This section looks among 13 crystals that contain gallium for one whose formation energy lies within 0.08 eV/atom of -2.05 eV/atom. Each candidate was calculated in turn with LDA in VASP 6.6.1.

The table below lists the volume per atom of each candidate, taken from earlier calculations.

```
candidate             volume per atom (Å³)
GaInN2 (P3m1)                        13.06
GaMoO4 (Cmmm)                        10.19
GaTe (P6_3/mmc)                      28.86
Al4GaSb5 (Imm2)                      28.61
AlGa4InN6 (Cm)                       11.57
YGaInN3 (Cm)                         14.28
Ba2ScGaO4F2 (I4/mmm)                 13.02
Ga2CO (P-6m2)                        11.30
Sc2GaP3 (P-6m2)                      17.55
GaInAg2Te4 (Fmm2)                    30.49
Al2Ga3As3P2 (Cm)                     21.25
AlGa4Sb3P2 (R3m)                     24.62
LiGaAuPt (F-43m)                     14.58
```

Earlier results show a tendency among crystals that contain gallium: a larger volume per atom mostly goes with a higher formation energy. This served as a guide for the choice.

1. I began with GaInAg2Te4, which gave -0.19 eV/atom.
2. To bring the value down, I chose LiGaAuPt, whose volume per atom is smaller at 14.58 Å³. Its result was -0.49 eV/atom.
3. With the result too high, a smaller volume per atom was called for, and GaMoO4 (10.19 Å³) came next, giving -2.28 eV/atom.
4. From the last two results, a linear estimate pointed to a volume per atom of about 10.75 Å³. Among the remaining candidates, Ga2CO was closest, with 11.30 Å³, and its result was -0.51 eV/atom.

I found no crystal that meets the target of -2.05 eV/atom. Judging by the values obtained and by the rule used to choose candidates, the sought crystal would have a volume per atom from 10.19 Å³ to 11.30 Å³. None of the candidates not yet computed lies in this interval. Of those computed, GaMoO4 came closest, with -2.28 eV/atom.